Search over strain along [001] under uniaxial stress for a target density in Pb4Se3S (P4/mmm)

At which strain along [001] under uniaxial stress does the density of Pb4Se3S (P4/mmm) come to 7.893 g/cm³, within 0.020 g/cm³? We answer this with PBE runs in GPAW 26.7.0. The setup allows runs at -4.5, -3, -1.5 and 0 % and at no other settings.

We start at 0 % and get 7.797 g/cm³. We know that stretching a crystal usually lowers its density. With the value too low, the next setting is -1.5 %, and it returns 7.896 g/cm³. The result falls within the tolerance, and the search ends. For exactly 7.893 g/cm³, interpolation between runs suggests about -1.45 %.